At which biaxial strain in the (001) plane does the mean nearest-neighbour distance of LuInAu2 (Heusler) come to 2.998 Å, within 0.001 Å? This is determined from PBE calculations carried out in GPAW 26.7.0. Within the present scheme, calculations are possible exclusively at -3, -1.5, 0, +1.5 and +3 %.

At 0 %, the first calculation yields 3.002 Å.

The current value is too high. It is known that stretching a crystal usually moves its atoms apart. The search therefore moves to -3 %, which yields 2.995 Å.

Linear estimation from the last two results places the target near -1.7 %. The closest setting available is -1.5 %, where the value is 2.998 Å.

With this result inside the tolerance, the search ends.